For TaWSiC (C2/m), which biaxial strain in the (001) plane gives a density of 12.75 g/cm³, to within 0.03 g/cm³? Calculations with MACE-MPA-0, run in MACE, will tell us. The set of available settings is limited to -1.2, 0, +1.2 and +2.4 %.

We start at +2.4 %, which gives 12.65 g/cm³. At this stage the value is too low. We know that stretching a crystal usually lowers its density, so we move to 0 % and obtain 12.99 g/cm³. A linear estimate from the last two runs puts the target at about +1.7 %. The nearest setting we can use is +1.2 %, giving 12.82 g/cm³. No available setting meets the target. The results for the neighbouring settings +1.2 % and +2.4 % bracket 12.75 g/cm³, yet both lie outside the tolerance. The best we can do is +1.2 %, which gives 12.82 g/cm³, and linear interpolation puts the target at roughly +1.7 %.

The table below lists every run described above, in the order in which they were carried out.

| strain (%) | density (g/cm³) |
|---|---|
| 2.4 | 12.65 |
| 0 | 12.99 |
| 1.2 | 12.82 |